Screening films that contain selenium by ionisation energy

This search covers 9 films that contain selenium. The goal is an ionisation energy of 5.643 eV, within 0.050 eV. Each candidate is calculated in turn with PBEsol in Quantum ESPRESSO 7.5.

The table below lists the mean nearest-neighbour distance of each candidate. These values come from earlier calculations.

| candidate | crystal structure | film | mean nearest-neighbour distance (Å) |
|---|---|---|---|
| ZnSe(10-10) | wurtzite | 10.3 Å | 2.3898 |
| Cd5Te2SeS2(11-20) | R3m | 4.3 Å | 2.5657 |
| Ge5Te2Se2S(11-20) | R3m | 6.0 Å | 2.5159 |
| Hg2SeS(110) | Pmc2_1 | 7.4 Å | 2.5059 |
| Ge2SnTe2Se(11-20) | P3m1 | 6.3 Å | 2.6520 |
| Pb6Te3Se2S(010) | C2/m | 13.2 Å | 2.9020 |
| Pb2SeS(110) | P4/mmm | 6.0 Å | 2.7411 |
| ZrHfSe4(100) | I-4m2 | 10.5 Å | 2.5434 |
| Cd2SeS(11-20) | P3m1 | 6.3 Å | 2.5069 |

For films that contain selenium, earlier data link mean nearest-neighbour distance and ionisation energy in opposite directions. A larger mean nearest-neighbour distance mostly comes with a lower ionisation energy. The search follows this link. The first candidate is Pb2SeS(110). Its ionisation energy comes out as 4.391 eV. The last result is too low. A smaller mean nearest-neighbour distance should help, so ZnSe(10-10) (2.3898 Å) is calculated. It gives 5.654 eV. This crystal meets the target. No further candidates were checked.